The task: find the biaxial strain in the (0001) plane that gives LaAl2BiO6 (R32) a band gap of 2.58 eV, within 0.01 eV. We calculate with PBEsol in VASP. We restrict the search to the settings we can compute, which are 0, +1, +2 and +3 %.

The first run, at +1 %, gives 2.64 eV.
This is above the target. We do not yet know the direction, so a second run at +3 % follows. It yields 2.50 eV.
We draw a straight line through the last two results. It hits the target near +1.9 %. We run at +2 %, the closest setting, and get 2.58 eV.
This lies within the tolerance of the target, so the search ends.

Each run from the steps above has one row in the table. The rows follow the order of the runs.

| strain (%) | band gap (eV) |
|---|---|
| 1 | 2.64 |
| 3 | 2.50 |
| 2 | 2.58 |